## Exercise: finding a wanted band gap among crystals of three elements

We are given 9 crystals of three elements. We look for one whose band gap equals 1.46 eV to within 0.10 eV. Each candidate is calculated separately with mBJ in VASP 6.6.1. Before these calculations, all structures had been relaxed with PBEsol. Each candidate's mean atomic mass is given below. These values are known before the search begins.

| candidate | mean atomic mass (u) |
|---|---|
| LuTaO4 (Cmmm) | 69.99 |
| TiNiO3 (R3c) | 30.91 |
| YScN2 (Cm) | 40.47 |
| Cu3AgO2 (R-3m) | 55.08 |
| Ca6TiO8 (Fm-3m) | 27.76 |
| GaInO3 (C2/m) | 46.51 |
| MgZnS2 (P3m1) | 38.45 |
| YCu3Se3 (R-3) | 73.78 |
| GeSb2Te4 (I-4m2) | 118.08 |

Among crystals of three elements, a higher mean atomic mass mostly goes with a smaller band gap. This is known from earlier results. It helps us choose the next candidate.

The first candidate is GeSb2Te4. Its band gap comes out as 0.00 eV. We are below the target. We therefore move to a lower mean atomic mass. The candidate YCu3Se3 has 73.78 u and gives 1.40 eV. This lies within the tolerance. The search therefore stops at this crystal.